**Ge5Sn3 (Pm): search over pressure for a target mean nearest-neighbour distance**

Goal: a mean nearest-neighbour distance of 2.586 Å (within 0.002 Å) for Ge5Sn3 (Pm), to be reached by adjusting the pressure. All runs used PET-OMat-S in UPET 0.3.1. Runs were possible only at 0, 0.5, 1 and 2 GPa.

The first run, at 2 GPa, gave 2.552 Å. Since the value was too low and pressure usually brings the atoms closer together, the setting was moved to 0.5 GPa. That run gave 2.576 Å. A linear estimate placed the target at about -0.12 GPa. The run was made at 0 GPa instead, as the nearest possible setting, and gave 2.585 Å. This result was close enough to the target of 2.586 Å, within the tolerance, and the search was finished.